Calculations with MACE-MPA-0 in MACE are used to find the biaxial strain in the (001) plane at which the mean nearest-neighbour distance of SrZrAl2O6 (Imm2) comes to 1.981 Å, within 0.001 Å. The available runs cover -0.8, 0, +0.8 and +1.6 % and nothing in between.

Starting from 0 %, the calculation gives 1.975 Å.

It is known that stretching a crystal usually moves its atoms apart. With the current value too low, the search moves to +1.6 % and obtains 1.984 Å.

A linear estimate from the last two results points to about +1.07 %. We run the nearest available setting, +0.8 %, and get 1.981 Å.

This result falls inside the tolerance, and the search stops here.